Finding the pressure at which HfSnO4 (I4_1/a) attains a chosen density

I sought the pressure at which the density of HfSnO4 (I4_1/a) reaches 9.22 g/cm³ within 0.02 g/cm³, using PBEsol calculations in GPAW 26.7.0. Calculations can be carried out only at the following settings: 0, 4, 8 and 12 GPa.

My first run used 0 GPa and gave a value of 8.90 g/cm³.

Given that pressure raises the density, and that the value so far was too low, the appropriate next setting was 8 GPa. At this setting I found 9.23 g/cm³. This lies within the tolerance around the target of 9.22 g/cm³, so I ended the search after two runs.